We now seek, among 12 crystals that contain gallium, a crystal with an effective hole mass of 0.503 mₑ, allowing 0.030 mₑ. The effective hole mass is obtained with SCAN in VASP for one candidate after another. A word on the structures: they were relaxed with PBEsol before the calculations reported here.

The table below lists the minimum direct gap of each candidate, as known from earlier calculations.

```
candidate           minimum direct gap (eV)
Ga3InN4 (Pm)                            1.3
ScAlGaN3 (P3m1)                         2.5
AlGa2InO6 (P-3m1)                       2.8
Al2GaN3 (P3m1)                          3.4
GaIn2BN4 (P3m1)                         0.7
AlGa5As6 (P31m)                         0.9
AlGaInAs3 (Pmm2)                        0.7
Y2ScGaN4 (R3m)                          1.8
ZnGaTlO4 (R3m)                          0.7
Al3GaSb2As2 (Cmm2)                      0.7
Ga2CdTe4 (I-4)                          1.4
NbGaPb2O6 (P4/mmm)                      1.5
```

Earlier results for crystals that contain gallium show that those with a larger minimum direct gap mostly have a larger effective hole mass. This guides the choice of the next candidate. We begin with AlGa2InO6 and obtain 1.899 mₑ. Since the value is too high, the next candidate is GaIn2BN4, with a smaller minimum direct gap of 0.7 eV. Its result is 0.332 mₑ. By a linear estimate the target should lie at a minimum direct gap of about 0.9 eV. No remaining candidate is closer than AlGa5As6, at 0.9 eV, and its result is 0.143 mₑ. Against expectation, AlGa5As6 ends up further from the target. The minimum direct gap is a guide, not a law, and the search continues. To bring the value up, we move to a larger minimum direct gap and take NbGaPb2O6, at 1.5 eV. The calculation gives 0.489 mₑ. With this, the crystal that matches the target of 0.503 mₑ has been found.